Lattice parameter b of Ga3In2As5 (C2) versus share of Ga replaced by Al: search for a target value

The aim is to find the share of Ga replaced by Al at which the lattice parameter b of Ga3In2As5 (C2) reaches 5.8381 Å, within 0.0005 Å. Calculations with PBEsol in GPAW are used. Only the settings 0, 33.3, 66.7 and 100 % are accessible to the calculations.

A first run at 100 % gives 5.8370 Å. With the value of the first run too low at the extreme setting, the search can proceed in one direction only. It continues with 66.7 %, giving 5.8395 Å. None of the available settings meets the target. The results for 66.7 % and 100 %, which are neighbours, enclose 5.8381 Å but both lie outside the tolerance. Of the two, 100 % is closer, with 5.8370 Å. Linear interpolation gives an estimate of about 85 %.